Tuning Al2Cu (C2/m) to a set strain normal to the plane through the biaxial strain in the (001) plane

Question: at which biaxial strain in the (001) plane does the strain normal to the plane of Al2Cu (C2/m) reach -0.7 %, within 0.1 %? Calculations with PBE in VASP answer it. Runs are available only at -1, -0.5, +0.5 and +1 %.

The first run is at -1 %. It gives 1.1 %. So far the value is too high. The search moves to -0.5 % because a crystal that is stretched in a plane usually gets thinner across it. Result: 0.5 %. A straight line through the two latest runs meets the target at about +0.50 %. At +0.5 %, the nearest setting, the run gives -0.7 %. This meets the target of -0.7 %. No further runs.